At what uniaxial strain along z does the volume per atom of MgO (rock salt) reach 9.81 Å³, within 0.02 Å³? Calculations with PBE in the unnamed plane-wave code answer this. We may pick from -3, -2.5, -2, -1.5, -1, -0.5, 0, +1.5, +2, +2.5 and +3 %. No other setting can be run.

We start at 0 %. The result is 9.62 Å³. Here the result is too low. It is known that stretching a crystal usually gives it more volume. Following this, we try +2 %. It yields 9.81 Å³. It meets the tolerance. In total the search took two runs.